Here the aim is to adjust the biaxial strain in the (100) plane until the in-plane stress of Ba3TiSn2O9 (P4/mmm) comes within 0.5 GPa of 2.7 GPa. Each run is a calculation with PBEsol in VASP 6.6.1. It should be kept in mind that runs are possible at -1.6, -0.8, +0.8 and +1.6 % and at no other settings.

We begin at −1.6 % and obtain −5.7 GPa. Our result is too low, and we use what is known to decide the next step. As more stretching needs more tensile stress, the appropriate setting is −0.8 %. With it we obtain −2.7 GPa. If we draw a straight line through the last two runs, it meets the target at roughly +0.64 %. We therefore take the nearest available setting, +0.8 %, and obtain 2.5 GPa. The result meets the target of 2.7 GPa within the tolerance, and no further runs are needed.